### Tuning the mean nearest-neighbour distance of Ga2InN3 (Cm) through the biaxial strain in the (001) plane

The mean nearest-neighbour distance of Ga2InN3 (Cm) should come to 1.9600 Å, within 0.0020 Å. Runs with PBEsol in VASP search for the biaxial strain in the (001) plane that gives it. Runs are possible only at -3, -1.5, 0, +1.5 and +3 %.

First run at 0 %: 1.9717 Å. The current result is too high. This points to -3 %, because stretching a crystal usually moves its atoms apart, and the run at -3 % gives 1.9476 Å. The linear estimate from the last two runs is about -1.5 %, so the next run is at -1.5 %, the nearest setting: 1.9603 Å. The result is within tolerance, which ends the search after three runs.